Here is the search for a band gap of 0.208 eV, within 0.050 eV, among 9 crystals that contain iodine. The band gap was calculated for one candidate at a time, with revPBE in GPAW 26.7.0. For the geometries, I used structures that had been relaxed with PBE beforehand. For guidance, the table below gives the known mean atomic mass of each candidate.

| candidate | structure | mean atomic mass (u) |
|---|---|---|
| RbNiI3 | P6_3/mmc | 105 |
| Cs2TlPb3I9 | P-3m1 | 149 |
| Cs2RbPb3I9 | P-3m1 | 141 |
| Cs2SnI4Br2 | I4/mmm | 117 |
| K2SnI6 | P4/mnc | 106 |
| Cs2AlCuI6 | P4/mmm | 112 |
| In2GeI3Cl3 | R3m | 88 |
| Cs2NaPb3I9 | P-3m1 | 137 |
| Cd4P6ICl | C2 | 66 |

Among crystals that contain iodine, a higher mean atomic mass usually goes with a larger band gap, at least in earlier results. That steered which candidates I picked.

First up was Cs2TlPb3I9, at 1.503 eV. That is too high, so the next candidate had a lower mean atomic mass: In2GeI3Cl3, at 88 u. It gave 0.197 eV. This crystal fits the target, so no further candidates needed checking.